For ZnS (P6_3mc), the biaxial strain in the (11-20) plane is sought at which the density comes to 4.13 g/cm³, within 0.01 g/cm³. Each run is a calculation with Stillinger-Weber in LAMMPS. The set of settings at which calculations were possible is limited to -0.8, 0, +0.8 and +1.6 %.

Calculated at 0 %, the value is 4.10 g/cm³.

At this stage the result is too low. It is known that stretching a crystal usually lowers its density, and the search therefore moves to -0.8 %. This setting gives 4.12 g/cm³. Since this agrees with the target of 4.13 g/cm³ to within the tolerance, the search concludes after two runs.